## Finding the biaxial strain in the (100) plane at which YbSi (Cmcm) reaches a chosen volume per atom

This part asks at which biaxial strain in the (100) plane the volume per atom of YbSi (Cmcm) comes to 23.796 Å³, with a tolerance of 0.060 Å³. To answer this, calculations were run with PBE in VASP 6.6.1. No settings other than 0, +1, +2 and +3 % can be used in the calculations.

The first run, at 0 %, gives 23.281 Å³. At this stage the value is too low. Since stretching a crystal usually gives it more volume, the search moved to +1 %, and the calculation there gave 23.593 Å³. Drawing a straight line through the last two results puts the target at about +1.7 %. The closest available setting is +2 %, and there the value is 23.909 Å³. The search ends without a match. The results for +1 % and +2 % bracket the target of 23.796 Å³, but both are outside the tolerance, and there is no setting between them. The nearest result is 23.909 Å³, from +2 %. Drawing a straight line between the two results gives an estimate of about +1.6 % for the target.